# Finding a crystal with a chosen width of the top valence band among crystals that contain selenium

Among 14 crystals that contain selenium, we look for one with a width of the top valence band of 2.65 eV within 0.07 eV, calculating the width of the top valence band with PBEsol in the unnamed code for one candidate at a time. For each candidate, the volume per atom is already known from earlier calculations:

| candidate | volume per atom (Å³) |
|---|---|
| K2Se (antifluorite) | 36.7 |
| CdSe (zinc blende) | 28.1 |
| CrAgSe2 (R3m) | 20.2 |
| CdSe (wurtzite) | 28.1 |
| MgSe (rock salt) | 20.2 |
| WSe2 (2H-MoS2 type) | 18.7 |
| Li2Se (antifluorite) | 17.5 |
| ZrSeO (P4/nmm) | 14.6 |
| CdIn2Se4 (P-42m) | 28.2 |
| Ga2Se3 (Cc) | 24.3 |
| GeSe (GeS type) | 20.8 |
| SiSe2 (Ibam) | 28.6 |
| MoSe2 (2H-MoS2 type) | 18.6 |
| SnSe (GeS type) | 24.5 |

For crystals that contain selenium, earlier results link a larger volume per atom to a mostly smaller width of the top valence band, and the search relies on this link.

We calculate Ga2Se3 first and obtain 0.88 eV. This is too low, so we turn to a crystal with a smaller volume per atom: Li2Se, with 17.5 Å³, which gives 1.86 eV. To bring the result up, we take a crystal with a smaller volume per atom, namely ZrSeO at 14.6 Å³. Its result is 2.67 eV. The result matches the target within the tolerance, which identifies this crystal as the one sought.